### Adjusting the biaxial strain in the (0001) plane to reach a set minimum direct gap in Ge3N4 (P6_3/m)

Using HSE06 in VASP, we determined the biaxial strain in the (0001) plane required for the minimum direct gap of Ge3N4 (P6_3/m) to equal 3.35 eV within 0.01 eV. The crystal structures used in these calculations had previously been relaxed with PBE. Runs are available at -1.5, -1, -0.5 and 0 % and at no other settings.

At 0 %, the initial run gave a value of 3.24 eV. The result at the limiting setting was too low, which left a single direction open for the search. The value obtained with -0.5 % was 3.35 eV. With this value inside the tolerance, the search was concluded.